Calculations with r2SCAN+D3(BJ)-ATM in the unnamed plane-wave code are made for one candidate at a time, to find which of 13 crystals that contain indium has a formation energy of -2.8323 eV/atom within 0.1000 eV/atom. Earlier calculations give the following values of the mean nearest-neighbour distance for the candidates.

| candidate | structure | mean nearest-neighbour distance (Å) |
|---|---|---|
| In4SbAsP2 | Pmm2 | 2.61 |
| In2O3 | Pbcn | 2.14 |
| Sc3Al3Ga2In3BN12 | P3 | 1.90 |
| Sr2NbInO6 | Fm-3m | 2.17 |
| In2PN | P-4m2 | 2.29 |
| GaIn3Se4 | Cm | 2.57 |
| AlGaIn2Sb3As | Cm | 2.60 |
| Al2GaIn2Sb5 | R3m | 2.69 |
| Al3InO6 | R-3 | 1.89 |
| Ga4In4BiSb3As4 | R3m | 2.55 |
| InS | Pnnm | 2.52 |
| AlIn5Sb4As2 | Cm | 2.66 |
| GaInGe2Te6 | P312 | 2.61 |

Among crystals that contain indium, a higher formation energy is mostly seen where the mean nearest-neighbour distance is larger, according to earlier results. This guides the selection.

For Ga4In4BiSb3As4, taken first, the formation energy is found to be -0.2608 eV/atom.

Since the target has been exceeded, Al3InO6 is chosen for its smaller mean nearest-neighbour distance of 1.89 Å, and it gives -2.8917 eV/atom.

This crystal matches the target of -2.8323 eV/atom, and the search is stopped.